One candidate at a time, PBEsol calculations in VASP give the density of 9 crystals that contain sulfur, with the aim of reaching 6.7 g/cm³ within 0.1 g/cm³. The following table lists the candidates and their mean atomic masses, which are already known.

```
candidate	mean atomic mass (u)
Cu3PS4 (Pmn2_1)	43.73
Be4SO3 (P-43m)	14.51
ZnCdHgS3 (Imm2)	79.09
Gd2SO2 (P-3m1)	75.71
Be2HgS3 (P3m1)	52.47
KNiS6I (P312)	46.34
GaAgSnS4 (I-4)	60.65
Hg2S (Pn-3m)	144.41
Sr2CeWS6 (P4/mmm)	69.16
```

The search is guided by earlier results for crystals that contain sulfur, in which those with a higher mean atomic mass mostly also have a higher density. The first result is that of KNiS6I: 3.0 g/cm³. The result is too low. Turning to a higher mean atomic mass, the next candidate is ZnCdHgS3 (79.09 u), which gives 5.7 g/cm³. With the value too low, a candidate with a higher mean atomic mass follows. Hg2S, whose mean atomic mass is 144.41 u, gives 6.7 g/cm³. With this, the search has found the crystal it was looking for after three runs.